At which biaxial strain in the (110) plane does the Poisson's ratio of Li2S (antifluorite) reach 0.1579, within 0.0020? To answer this, we ran PBEsol calculations in Quantum ESPRESSO 7.5. Runs exist for -1.5, 0, +1.5 and +3 % and for no other settings.

Starting at 0 %, we get 0.1851. Too high so far. To see which way the value moves, we add a run at −1.5 %, which gives 0.1988.

From the last two runs, a linear estimate gives roughly +3.0 %. The next run is at +3 %, the nearest available, and gives 0.1584. That is within the tolerance, so the search stops here.